The aim was a lattice parameter a of 7.4795 Å for Si2CO6 (C2), with a tolerance of 0.0100 Å, reached by varying the pressure. All runs were done in VASP 6.6.1 at the PBEsol level. Runs were available for 0, 2.5, 5 and 10 GPa, and only for these.

The run at 0 GPa came first and yielded 7.5695 Å. The value so far was too high. Because pressure usually shortens the lattice parameters, the next run used 5 GPa, which gave 7.4160 Å. A straight line through the last two runs reached the target at about 2.9 GPa. The nearest available setting was 2.5 GPa, which gave 7.4837 Å. This was within the tolerance, and the search ended after three runs.